Goal: a density of 4.94 g/cm³, with a tolerance of 0.10 g/cm³. Candidates: 11 crystals that contain titanium. Method: PBEsol in Quantum ESPRESSO, one crystal per run. Known in advance, the mean atomic mass of each candidate is listed below:

```
candidate	structure	mean atomic mass (u)
BaSrTiNbO6	F-43m	46
HfTi2C2N	P-3m1	52
Ti2Mo2CN	Imm2	52
Ti3Cu4	I4/mmm	57
TiNF	half-Heusler	27
HfTiCu2Ge2	I4mm	83
TiRuSi2	Pmn2_1	51
Ti3VO6	R3	29
Ca2TiRuO6	I4/m	33
ZrTiO4	P2_1/c	34
Zr3Ti3In2C2	P-4m2	67
```

The choice rests on earlier results for crystals that contain titanium. There, the density is mostly higher where the mean atomic mass is higher.

1. A first run on Zr3Ti3In2C2 returns a density of 6.65 g/cm³.
2. Too high. A crystal with a lower mean atomic mass comes next: BaSrTiNbO6, at 46 u. It gives 6.01 g/cm³.
3. The last result is above the target, so the search moves to a lower mean atomic mass. Ca2TiRuO6, with 33 u, gives 4.85 g/cm³.

With this result, the crystal sought is identified.